This search covers 9 crystals of space group Pm. It looks for a minimum direct gap of 0.92 eV, within 0.09 eV. Each run is a PBE calculation in SIESTA 5.4.2 for a single candidate. The crystal structures had been relaxed with PBEsol before these calculations.

The candidates and their known mean atomic masses are as follows.

| candidate | mean atomic mass (u) |
|---|---|
| Ag6MoGeS8 | 67.0 |
| K2H2SO | 21.4 |
| ZrSiGeN4 | 35.4 |
| Si3Ge3N8 | 29.6 |
| TiSiGeN4 | 29.2 |
| Lu3AlO6 | 64.8 |
| HfSiGeN4 | 47.9 |
| Sc4AlGaIn4N10 | 43.8 |
| V3Ga3N8 | 33.9 |

Earlier results cover crystals of space group Pm. Within this group, the minimum direct gap is mostly smaller when the mean atomic mass is higher. This trend guides the next choice.

1. The search starts with TiSiGeN4. The calculated minimum direct gap is 2.31 eV.
2. The last result is too high. A crystal with a higher mean atomic mass is next. This is Lu3AlO6, with a mean atomic mass of 64.8 u. It gives 2.11 eV.
3. The value lies above the target. So the next candidate should have a higher mean atomic mass. Ag6MoGeS8 is chosen, at 67.0 u. Its result is 0.88 eV.

This crystal is the one sought. The search ends after three runs.